What strain along [001] under uniaxial stress brings the uniaxial stress of Al2Ga2AsN3 (Cm) to 1.28 GPa? We accept anything within 0.30 GPa and find it with PBE calculations in the unnamed plane-wave code. Keep in mind that runs are possible only at -1.5, -0.75, +0.75 and +1.5 %, and at no other setting.

Starting at -0.75 %, we get -1.26 GPa. The result is too low. It helps to recall that more stretching needs more tensile stress. Following that, we try +1.5 %, which gives 2.49 GPa.

The linear estimate from the last two runs is about +0.77 %. We take +0.75 %, the nearest setting we have, which gives 1.28 GPa. Close enough, so no further runs are needed.